In this example we had 10 crystals of space group I4mm that contain silicon and wanted to find one with a Debye temperature of 378 K, within 10 K. We calculated the Debye temperature with PET-MAD-S 1.6 in UPET 0.3.1, one candidate at a time.

The following table shows the volume per atom for each candidate, taken from earlier calculations.

| candidate | volume per atom (Å³) |
|---|---|
| W2MoSi5Ge | 13.6 |
| WSiGe | 14.2 |
| Ti3W2MoSi3 | 15.0 |
| VSiGe | 13.3 |
| CdIrSi3 | 16.2 |
| NbW2Si5Ge | 14.0 |
| W2MoSi3Ge3 | 14.2 |
| ScIrSi3 | 16.1 |
| V3W2MoSi3 | 13.9 |
| SrAgSi3 | 19.7 |

We used a trend seen in earlier results for crystals of space group I4mm that contain silicon: those with a larger volume per atom mostly had a lower Debye temperature. This guided which candidate we picked.

We began with W2MoSi3Ge3 and obtained a Debye temperature of 538 K. The result was above the target. We therefore picked CdIrSi3, with a larger volume per atom of 16.2 Å³, and got 283 K. The last two results defined a straight line, which met the target at a volume per atom of about 15.5 Å³. We chose Ti3W2MoSi3 (15.0 Å³) as the closest match and obtained 385 K. Its result fell within the tolerance of the target, and we ended the search after three runs.